## Which of the crystals that contain bismuth has the wanted maximum zone-centre phonon frequency without LO shift

Among 12 crystals that contain bismuth, we look for a maximum zone-centre phonon frequency without LO shift of 474.8 cm⁻¹ within 20.0 cm⁻¹. Candidates are run one after another, with MACE-MPA-0 in MACE 0.3.16. The table lists the volume per atom of each candidate from earlier calculations.

| candidate | structure | volume per atom (Å³) |
|---|---|---|
| MgGeBiN | P3m1 | 22.603 |
| Ge2Bi2Te4Se | Cm | 32.989 |
| NaLaBi | I4/mmm | 36.024 |
| AlGa5BiAs5 | P3m1 | 25.039 |
| Ni3CuBi2 | P-6m2 | 16.413 |
| LuYBiSb | R3m | 30.031 |
| GaBi | zinc blende | 32.470 |
| GaBiN2 | R-3m | 13.389 |
| Cu3BiO4 | I-42m | 11.959 |
| La4BiSbS4 | P4/mmm | 30.400 |
| Ba2NbBiO6 | I4/m | 16.419 |
| La2AlBiO6 | P-6m2 | 16.039 |

Earlier results show a trend for crystals that contain bismuth. A larger volume per atom usually comes with a lower maximum zone-centre phonon frequency without LO shift. We choose candidates with this in mind. The search begins with Ni3CuBi2. The result is 163.8 cm⁻¹. Below target. Cu3BiO4 has a smaller volume per atom, 11.959 Å³, and gives 463.1 cm⁻¹. Cu3BiO4 meets the target with 463.1 cm⁻¹. The search took two runs.